Given 12 films with (11-20) faces that contain silicon, we look for one whose electron affinity equals 4.283 eV within 0.050 eV, calculating candidates one by one with LDA in VASP 6.6.1. All structures had been relaxed with PBE before these calculations were made. Values of band gap for the candidates, known from earlier calculations, are given in the table.

```
candidate       crystal structure              film  band gap (eV)
MgSiO3(11-20)                 R3c             4.9 Å           3.12
HfSiC2(11-20)                 R3m             6.6 Å           0.72
Si(11-20)                     R-3  16.5 Å, H-capped           0.25
SiGe(11-20)                  P3m1   6.0 Å, H-capped           1.43
Si2GeSn(11-20)               P3m1   4.1 Å, H-capped           2.62
TiSi3C4(11-20)               P3m1             7.8 Å           0.75
Si2Ge(11-20)                 P3m1   3.9 Å, H-capped           2.04
Si2Sn(11-20)                P-3m1   8.3 Å, H-capped           1.16
SiPb(11-20)              wurtzite             4.4 Å           0.41
SiGe2Sn(11-20)                R3m   8.4 Å, H-capped           0.84
ZnSiN2(11-20)                P3m1             4.6 Å           1.11
Si3Sn(11-20)                  R3m  10.2 Å, H-capped           0.93
```

Earlier results for films with (11-20) faces that contain silicon show that those with a larger band gap mostly have a smaller electron affinity. This guides the choice of the next candidate.

The first candidate is TiSi3C4(11-20). Its electron affinity comes out as 4.216 eV.

This is too low, so a crystal with a smaller band gap is tried next: HfSiC2(11-20), whose band gap is 0.72 eV. It gives 3.357 eV.

This departs from the rule of thumb, since the result for HfSiC2(11-20) moved away from the target. The band gap is not all that counts. The search continues. Since the value falls short of the target, the search moves to a smaller band gap. Si(11-20), at 0.25 eV, gives 4.258 eV.

The search therefore ends with this crystal.